### A crystal with a set minimum optical phonon frequency, sought among crystals of space group Pa-3

Target: a minimum optical phonon frequency of 50.4 cm⁻¹, within 7.0 cm⁻¹, among 16 crystals of space group Pa-3. Each candidate is calculated in turn with r2SCAN in the unnamed code. Known mean nearest-neighbour distance of the candidates, from previous calculations:

| candidate | mean nearest-neighbour distance (Å) |
|---|---|
| CdO2 | 1.7603 |
| PdSe2 | 2.4657 |
| RuS2 | 2.2448 |
| GeN2 | 1.6387 |
| RuTe2 | 2.6676 |
| HgO2 | 1.7729 |
| PtSb2 | 2.6970 |
| RuSe2 | 2.4790 |
| InP | 2.5264 |
| PdTe2 | 2.7634 |
| SiO2 | 1.8159 |
| InSb | 2.8181 |
| AuSb2 | 2.7966 |
| ZnO2 | 1.6868 |
| InAs | 2.6167 |
| MgH2 | 1.9565 |

The choice was guided by earlier results for crystals of space group Pa-3: where the mean nearest-neighbour distance is larger, the minimum optical phonon frequency is mostly lower. For CdO2, taken first, the minimum optical phonon frequency is 81.2 cm⁻¹. The value lies above the target. A larger mean nearest-neighbour distance is therefore sought, and MgH2, at 1.9565 Å, gives 154.0 cm⁻¹. The rule of thumb fails for MgH2: its result lies further from the target. The mean nearest-neighbour distance therefore does not decide alone. More candidates follow. Since the last value exceeds the target, a candidate with a larger mean nearest-neighbour distance is chosen. InP (2.5264 Å) gives 60.6 cm⁻¹. A linear estimate from the last two results places the target near a mean nearest-neighbour distance of 2.5886 Å. The closest remaining candidate, InAs at 2.6167 Å, gives 49.1 cm⁻¹. This crystal is the one sought, and the search ends.